SiGe3 (P3m1) and the thickness of a hydrogen-capped film with (11-20) faces needed for a target electron affinity

We look for the thickness of a hydrogen-capped film with (11-20) faces that brings the electron affinity of SiGe3 (P3m1) to 3.436 eV, within 0.020 eV, using PBEsol calculations in GPAW 26.7.0. We can compute the crystal only at 5.9, 7.9, 9.9 and 11.9 Å.

Starting at 7.9 Å, we get 3.319 eV. Too low. To find the direction, we add a run at 5.9 Å and obtain 3.068 eV. Wrong direction. We switch to the other side with 11.9 Å and obtain 3.529 eV. The target sits somewhere between 7.9 Å and 11.9 Å. A run at 9.9 Å returns 3.428 eV. This one is within the tolerance, and the search finishes.